Search over strain along [110] under uniaxial stress for a target static permittivity in MgSe (rock salt)

Calculations with PBE in VASP 6.6.1 were run to find the strain along [110] under uniaxial stress that brought the static permittivity of MgSe (rock salt) to 20.29 within 0.06. Only the settings -0.75, 0, +0.75 and +1.5 % were available for runs.

At 0 %, the initial run yielded 19.36. This was too low. With only one run, the direction was not yet known, so a second run was made at +1.5 %. It gave 20.25. This satisfied the target value, 20.29, within the tolerance. The search was stopped after two runs.